**What pressure gives SrHfAl2O6 (R32) the lattice parameter c we want?**

The question here is which pressure brings the lattice parameter c of SrHfAl2O6 (R32) to 12.607 Å, within 0.020 Å. We answer it with PBEsol calculations in Quantum ESPRESSO. Results can be obtained for 0, 4, 8 and 16 GPa and nothing in between.

A first calculation at 16 GPa yields 12.342 Å. With the current value too low, we can use a simple physical fact. Pressure usually shortens the lattice parameters. Following this, the search moves to 8 GPa and obtains 12.517 Å. The linear estimate from the last two runs is about 3.9 GPa. The nearest setting to that is 4 GPa, and the run there gives 12.618 Å. This is close enough to the target of 12.607 Å, and the search stops.